Here the goal is an effective hole mass of 0.5 mₑ, to within 0.1 mₑ, among 9 crystals of four elements. I did the calculations one by one with WC in SIESTA. All geometries had been relaxed with HSE06 before I ran these calculations. I collected the band gap of the candidates from earlier calculations in this table:

```
candidate	structure	band gap (eV)
Mg2Zn3TeSe4	R3m	0.6
Al4GaAsP4	Cm	1.4
Zn4SiGeO8	I-4	2.4
MgCu2GeSe4	I-4	0.3
ScZrTaO6	P4_2nm	3.2
BaHfAl2O6	R32	3.2
NaLiTa2O6	R3	3.3
CdCu2GeS4	Aem2	0.3
BaTiAl2O6	R32	1.7
```

In earlier results for crystals of four elements, the ones with a larger band gap mostly had a larger effective hole mass, which is what I used here.

I began with CdCu2GeS4. Its effective hole mass comes out at 0.3 mₑ.

That is too low. The next candidate has a larger band gap. It is Mg2Zn3TeSe4, at 0.6 eV, and it gives 0.4 mₑ.

So this crystal is the answer, after two runs.